Finding the biaxial strain in the (001) plane that gives Al4CoNiPt2 (Amm2) the wanted volume per atom

For Al4CoNiPt2 (Amm2), we search for the biaxial strain in the (001) plane that gives a volume per atom of 13.596 Å³, within 0.030 Å³. Each run uses PET-OMat-S in UPET. Only 0, +1.5, +3 and +4.5 % are available as settings for the runs.

Starting at 0 %, we obtain 13.424 Å³. The current value is too low. Physics tells us that stretching a crystal usually gives it more volume. On that basis we pick +3 % next and get 13.815 Å³.

From the last two runs, a linear estimate gives about +1.3 %. The nearest setting we can use is +1.5 %, and it gives 13.595 Å³. This lies within the tolerance, so the search stops here after three runs.

The following table collects the runs described above in the order in which they were carried out.

\begin{tabular}{lr}
\hline
strain (\%) & volume per atom (Å³) \\
\hline
0 & 13.424 \\
3 & 13.815 \\
1.5 & 13.595 \\
\hline
\end{tabular}